Calculations with LDA in Quantum ESPRESSO 7.5 determine at which pressure the minimum direct gap of BN (P6_3/mmc) reaches 3.322 eV, to within 0.020 eV. No setting other than 0, 1, 2 and 3 GPa can be run.

The search starts at 0 GPa, which gives 3.465 eV. Starting from an end of the range gave a value that was too high. All remaining settings lie on one side, and 2 GPa is next. The result is 3.230 eV. By a linear estimate the target lies at about 1.2 GPa. The run at 1 GPa, the nearest setting, gives 3.324 eV. This is within the tolerance, so the search ends.